We look for the biaxial strain in the (001) plane at which AlGa3P4 (P-43m) has a volume per atom of 19.92 Å³ (to within 0.06 Å³), using PBE+D3(BJ) in GPAW 26.7.0. Runs can be performed at -3, -1.5, 0, +1.5 and +3 %, but not at any intermediate setting.

Our first run is at +1.5 % and gives 20.87 Å³.

So far the value is too high. We know that stretching a crystal usually gives it more volume, so the search continues with 0 % and obtains 20.56 Å³.

By a linear estimate the target lies near -3.1 %. The nearest setting we can use is -3 %, which gives 19.90 Å³.

This is within the tolerance, so the search ends here after three runs.